Using biaxial strain in its plane to steer Bi2Te2Se (single layer) toward a chosen band gap

This search concerns Bi2Te2Se (single layer): which biaxial strain in its plane gives a band gap of 0.784 eV, within 0.009 eV? Each run is a PBE calculation in FLEUR. The crystal structures had been relaxed with PBEsol before these calculations. Only the settings 0, +0.8, +1.6 and +2.4 % are available, so the search is limited to these values.

The search opens with a run at +0.8 %, which gives 0.863 eV. Too high so far. To learn which way to move, we add a run at +2.4 %, which gives 0.712 eV. A linear estimate based on the last two runs gives +1.64 %. Next is +1.6 %, the closest available setting, with a result of 0.784 eV. This is within the tolerance, so the search ends here.